The task is to pick out, from 8 crystals of space group Pm, one with an effective hole mass of 0.320 mₑ within 0.040 mₑ. The candidates are calculated singly with PBE+D3 in CP2K 2026.2. All geometries come from an earlier relaxation with PBEsol.

From previous calculations we know the band gap for every candidate. Here they are:

```
candidate      band gap (eV)
Mg3Zn5Se4S4             1.88
Al4Ga3InAs2P6           1.26
Mg3Zn5Cd2Te10           1.25
Si3Ge3N8                3.48
Mg2Zn2CdTe5             1.33
Al4GaIn3As2P6           0.95
Mg2Zn2Te3Se             0.84
SiGe2SnO8               1.61
```

Among crystals of space group Pm, a larger band gap has mostly gone with a larger effective hole mass in earlier results, so that is our guide here.

1. First up is SiGe2SnO8, with an effective hole mass of 1.452 mₑ.
2. The value is too high, so we went for Mg2Zn2Te3Se, which has a smaller band gap of 0.84 eV. It gives 0.267 mₑ.
3. Drawing a straight line through the two latest results, the target should sit at a band gap of roughly 0.87 eV. Among those left, Al4GaIn3As2P6 is nearest at 0.95 eV. Its result is 0.238 mₑ.
4. Contrary to the rule of thumb, Al4GaIn3As2P6 took us further from the target. Clearly the band gap doesn't decide everything, and the search goes on. Since we fell short, the next candidate is Mg3Zn5Cd2Te10, whose band gap is larger at 1.25 eV. It comes out at 0.282 mₑ.

That matches the target of 0.320 mₑ, so this crystal is our answer and the search is done.